**Selecting one of the crystals that contain cadmium by transverse speed of sound**

Among 8 crystals that contain cadmium, one is sought whose transverse speed of sound equals 1.701 km/s to within 0.040 km/s. Calculations with r2SCAN+D4 in VASP 6.6.1 are made for a single candidate at a time. The table below lists the known mean atomic mass of each candidate.

```
candidate         mean atomic mass (u)
CdS (rock salt)                   72.2
CaCd (CsCl type)                  76.2
MgCdHg2Te3S (Pm)                 119.1
CdHg3Te3S (Pmm2)                 141.1
Mg3CdTe3S (Pmm2)                  75.0
KCdSb (P4/nmm)                    91.1
CsCdSb (P4/nmm)                  122.4
Cd2SeS (P4/mmm)                   84.0
```

Earlier results for crystals that contain cadmium show that those with a higher mean atomic mass mostly have a lower transverse speed of sound, and this guides the choice of candidates.

The search starts with CdS, which gives 2.497 km/s. With the value above the target, a candidate with a higher mean atomic mass is needed, and MgCdHg2Te3S (119.1 u) gives 1.486 km/s. This is too low, so a crystal with a lower mean atomic mass comes next: KCdSb, whose mean atomic mass is 91.1 u. It gives 1.712 km/s. This crystal is therefore the one being looked for.